The target is a volume per atom of 28.0 Å³ for Cd5TeSe2S2 (I-4m2), with a tolerance of 0.1 Å³. The setting to be varied is the pressure. All runs use PET-MAD-S 1.6 in UPET. Only the settings 0, 0.5, 1 and 2 GPa can be computed. Values between them are not available.

The search starts at 0 GPa, which gives 28.6 Å³.

The current value is too high. We recall that pressure lowers the volume per atom. This points to 1 GPa as the next setting, and the calculation gives 28.0 Å³.

This lies within the tolerance of the target, so the search ends.